Which of the 9 films that contain chlorine reaches an electron affinity of 1.92 eV, within 0.08 eV, follows from calculations with LDA in GPAW, run for one candidate at a time. The geometries rest on a prior relaxation with PBEsol, a different method from the one used for the values.

The table below lists the band gap for each candidate, taken from earlier calculations.

```
candidate,crystal structure,film,band gap (eV)
K3S2Cl3O7(010),–,"8 Å, S at the surface",3.306
ZnCl2(100),Pna2_1,12.8 Å,3.035
KClO3(010),–,"8 Å, O at the surface",4.946
CsTlICl(110),P4mm,6.8 Å,3.167
Mg2BrCl3(11-20),P-6m2,8.6 Å,2.711
Mg2AsCl(11-20),R3m,10.9 Å,0.652
PbCl2(010),Pnma,9.0 Å,3.337
Mg3H2Cl4(100),I4/mmm,14.6 Å,3.673
RbCl(001),rock salt,16.4 Å,4.570
```

For films that contain chlorine, earlier results link a larger band gap to a smaller electron affinity in most cases. The choice of the next candidate follows this trend. Starting with Mg2BrCl3(11-20), the search obtains 4.02 eV. Too high. A candidate with a larger band gap follows, namely KClO3(010) at 4.946 eV, and yields 1.97 eV. With this match, the search concludes after two runs.